Finding the share of Rh replaced by Co that gives HfRh3Ir3As4 (Amm2) the wanted lattice parameter b

The question was at which share of Rh replaced by Co the lattice parameter b of HfRh3Ir3As4 (Amm2) reached 7.2965 Å, within 0.0080 Å. I answered it with calculations using PBE in GPAW. Runs were possible at 0, 33.3, 66.7 and 100 % and at no other settings.

My first run was at 33.3 %. It gave 7.2751 Å. This was too low. With only one result I could not tell which way to move, so the second run was at 0 %, giving 7.3140 Å. No setting hit the target. The results for 0 % and 33.3 %, which are neighbours among the available settings, bracketed 7.2965 Å, but neither was within the tolerance. The closest was 0 % at 7.3140 Å, and a straight line between the two results reaches the target at about 15 %.